Goal: find the biaxial strain in its plane at which the film height of Sb2Te2Se (single layer) reaches 7.06 Å, within 0.01 Å. Calculations with PBEsol in VASP 6.6.1 are used to answer this. We can run at 0, +0.75, +1.5 and +2.25 %, with nothing in between.

First run at 0 %: 7.22 Å. With the starting run at the edge of the range and its value too high, all remaining candidates lie on one side. Result for +1.5 %: 7.11 Å. A straight line through the last two runs reaches the target near +2.18 %. The nearest available setting is +2.25 %, which gives 7.06 Å. Close enough to 7.06 Å. Done after three runs.

Below is the full list of runs, kept in the order in which they were done.

```
strain (%)  height (Å)
0                 7.22
1.5               7.11
2.25              7.06
```